To pin down the strain along [001] under uniaxial stress at which LiPdPt6 (P4/mmm) had a mean nearest-neighbour distance of 2.6986 Å, within 0.0008 Å, a series of PBEsol runs was made in VASP 6.6.1. Only a fixed set of settings was available for the simulations: -3, -2, -1 and 0 %.

The search began at −2 %, which gave 2.6933 Å. The value so far was too low. Since stretching a crystal usually moves its atoms apart, the next run used −1 %, which gave 2.6968 Å.

That step went the right way but not far enough, so the next run was at 0 %, further on. It gave 2.7008 Å. No setting hit the mark. The neighbours −1 % and 0 % bracketed 2.6986 Å, yet both missed by more than the tolerance allowed. Of the two, −1 % came closest, with 2.6968 Å, and a straight line through both results crossed the target near −0.6 %.

The table that follows records all the runs in the order they took place.

```
strain (%)  mean nearest-neighbour distance (Å)
−2                                       2.6933
−1                                       2.6968
0                                        2.7008
```